## Finding the right share of Mg replaced by Cd for a target longitudinal speed of sound of PrMg3 (Fm-3m)

We want to find the share of Mg replaced by Cd at which PrMg3 (Fm-3m) has a longitudinal speed of sound of 3.1 km/s, to within 0.1 km/s. The calculations use MACE-MPA-0 in MACE. Only the settings 0, 33.3, 66.7 and 100 % can actually be computed here.

A first run at 33.3 % comes out at 3.9 km/s. Too high so far. A second run at 0 %, to learn the direction, gives 4.6 km/s. Going by a straight line through the two latest runs, the target sits at about 71 %. We run at 66.7 % and obtain 3.5 km/s. Drawing a straight line through the last two results, we expect the target at about 91 %. At 100 %, the nearest setting we can use, the result is 3.1 km/s. This lands close enough to 3.1 km/s, and we stop.